### Tuning the density of W4MoN5 (P-6m2) by changing the biaxial strain in the (11-20) plane

For W4MoN5 (P-6m2), we looked for the biaxial strain in the (11-20) plane at which the density was 14.573 g/cm³, give or take 0.010 g/cm³. We ran PET-OMat-S in UPET 0.3.1 at one setting after another. We could only run calculations at -1.5, -1, -0.5 and 0 %, so we limited the search to these settings.

The first run, at 0 %, gave 14.493 g/cm³. At this point the value was too low. We knew that stretching a crystal usually lowers its density, so we chose -1 % as the next setting, on the side that this pointed to. It gave 14.663 g/cm³.

A straight line through the last two runs reached the target at about -0.47 %. The nearest setting available was -0.5 %, which gave 14.578 g/cm³. This was within the tolerance, so the search stopped here.